Search over thickness of a film with (11-20) faces for a target electron affinity in MgTe (wurtzite)

At which thickness of a film with (11-20) faces does the electron affinity of MgTe (wurtzite) come to 3.00 eV, within 0.01 eV? We answer this with PW91 runs in SIESTA. The setup allows runs at 6.8, 11.4, 16 and 20.5 Å and at no other settings.

Starting point 16 Å. Result: 3.26 eV.

Above target, direction unknown. Second run at 20.5 Å: 3.30 eV.

We reverse direction and run at 11.4 Å, since the last step goes the wrong way. Result: 3.17 eV.

Right direction, too short a step. The next run at 6.8 Å gives 3.00 eV.

The result falls within the tolerance, and the search ends.